The aim of this part of the work was to locate the isotropic strain for which the volume per atom of ZnO (wurtzite) equals 10.42 Å³ within a tolerance of 0.04 Å³. The calculations were carried out with LDA in the unnamed code. Since runs are possible only at -3, -2.4, -1.8, -1.2, -0.6 and 0 %, the answer is restricted to these values.

At -1.8 %, the initial run gives 10.73 Å³. It is known that a stretched lattice has more volume per atom. As the current result was too high, this pointed to -2.4 % as the next setting, and the run there gave 10.53 Å³.

The straight line defined by the last two results crosses the target at approximately -2.73 %, so the next run was made at -3 %, the nearest available setting. It yields 10.34 Å³. The search ended without a suitable setting. The results for the neighbouring settings -3 % and -2.4 % bracket the target of 10.42 Å³, but neither lies within the tolerance. The closer of the two is -3 %, at 10.34 Å³, and linear interpolation between them places the target at about -2.75 %.